# Finding the biaxial strain in the (0001) plane that gives Zn2TeSe (R3m) a wanted minimum direct gap

For Zn2TeSe (R3m), we look for the biaxial strain in the (0001) plane that brings the minimum direct gap to 0.457 eV, within 0.007 eV. Each setting is calculated with PBEsol, using Quantum ESPRESSO. Possible runs are restricted to the settings -2.4, -1.2, 0, +1.2 and +2.4 %.

At 0 % the result is 0.428 eV. The result lies below the target. To find the direction, a second point is calculated at -2.4 %. It gives 0.338 eV. A linear estimate through the two latest runs points to about +0.8 %. Taking the nearest setting, +1.2 %, we obtain 0.457 eV. This is within the tolerance, so the search stops here.